Here we have 9 crystals of space group P3m1, and we want the one whose net spin moment per atom is 0.181 μB, within 0.030 μB. We'll compute net spin moment per atom candidate by candidate with LDA in Quantum ESPRESSO. Before any of this, the crystal structures were relaxed using PBE.

Let's start from what we have: the density of states near the Fermi level of every candidate, known from earlier calculations.

```
candidate	DOS within 0.2 eV of the Fermi level (states/eV per atom)
CoNiCu2	0.95
AlFeAsN	0.89
TaCrN2	0.55
AlFePN	0.81
NaNiCuS2	0.92
NaCoCuS2	0.81
CoCu5Ag2	0.54
ZrTiNbO6	0.52
YTiO3	0.55
```

Earlier results for crystals of space group P3m1 show that those with a higher density of states near the Fermi level mostly have a larger net spin moment per atom. We can use that to guide the choice. The first candidate is NaCoCuS2, which gives 0.488 μB. The value being too high, the search turns to TaCrN2, which has a lower density of states near the Fermi level (0.55 states/eV per atom). Its calculated value is 0.321 μB. Too high. Next is ZrTiNbO6, whose density of states near the Fermi level is lower at 0.52 states/eV per atom, and it gives 0.099 μB. Fitting a straight line through the last two results, we'd want a density of states near the Fermi level of roughly 0.53 states/eV per atom. CoCu5Ag2 comes closest among the rest at 0.54 states/eV per atom. It gives 0.209 μB. That's within the tolerance of the target, so we have found our crystal.